The search concerns Al (fcc): which pressure gives a Poisson's ratio of 0.3138, within 0.0004? It is carried out with PBEsol in Quantum ESPRESSO. No settings other than 0, 3, 6 and 12 GPa are available for runs.

A first run at 0 GPa gives 0.3187. An extreme setting was used first and produced a result above the target. Only one side of the range is left to search. 3 GPa gave 0.3161.

The last two runs, joined by a straight line, point to about 5.7 GPa. At 6 GPa, the nearest available, 0.3140 is obtained. This result lies within the tolerance, so no further runs are needed. Total: three runs.